Among 12 crystals that contain tantalum, I look for one whose formation energy is -1.1051 eV/atom within 0.0500 eV/atom. Each candidate gets its own PBE calculation in VASP 6.6.1. The table below lists the mean atomic mass of each candidate, which is already known.

```
candidate            mean atomic mass (u)
TaCo6W (P-6m2)                      89.80
LaTaFe4Si4 (C2/m)                   65.56
TaNb4C5 (Amm2)                      61.26
Ta2SiGe2PbC2 (P2)                   95.81
LiTaO3 (R3)                         47.18
TaNb3V2N6 (P-62m)                   53.80
Ta3Al3C5 (P6_3/mmc)                 62.17
Ta3Co20B6 (Fm-3m)                   61.60
Ta5NbN3 (Cm)                       115.52
Hf3Ti2Ta3 (Pmma)                   146.76
Ta6GaPb (Pm-3)                     170.33
HfTa2CrN4 (P3m1)                    81.05
```

For crystals that contain tantalum, earlier results link a higher mean atomic mass to a higher formation energy in most cases. I pick candidates with this in mind. First I calculate Ta5NbN3 and get -0.9275 eV/atom. Too high, so I move to a lower mean atomic mass and pick Ta2SiGe2PbC2 (95.81 u). The result is 0.4306 eV/atom. The result for Ta2SiGe2PbC2 moved away from the target, against the rule of thumb, so the mean atomic mass is not all that counts. I continue the search. Since the value is too high, the next candidate should have a lower mean atomic mass. That is LiTaO3, at 47.18 u, and it yields -2.6006 eV/atom. The straight line through the last two results crosses the target at a mean atomic mass near 71.17 u. The nearest candidate still open is LaTaFe4Si4, with 65.56 u, and its result is -0.4268 eV/atom. A straight line through the last two results puts the target at a mean atomic mass of about 59.82 u. Of the candidates left, TaNb4C5 comes nearest, with 61.26 u, and it gives -0.2079 eV/atom. The rule of thumb fails for TaNb4C5: its result is further from the target. So the mean atomic mass does not settle it, and I keep searching. As the result exceeds the target, the next candidate should have a lower mean atomic mass. TaNb3V2N6, with 53.80 u, yields -1.1355 eV/atom. With this crystal the search is complete after six runs.